The in-plane stress of Na7LiB4O10 (P1) as a function of biaxial strain in the (001) plane

We searched for the biaxial strain in the (001) plane that brought the in-plane stress of Na7LiB4O10 (P1) to -0.581 GPa, to within 0.090 GPa, using PBE calculations in VASP 6.6.1. Only a fixed set of settings was available for the simulations: -2, -1, +1 and +2 %.

The search began at +2 %, which gave 0.649 GPa. The value so far was too high. Since more stretching needs more tensile stress, the next run used +1 %, which gave 0.539 GPa.

The change was in the right direction but too small, so -1 % was tried next and gave -0.603 GPa. That settled it. The result lay within the tolerance, and three runs had been enough. Interpolated from the runs, the setting for exactly -0.581 GPa came out at about -0.96 %.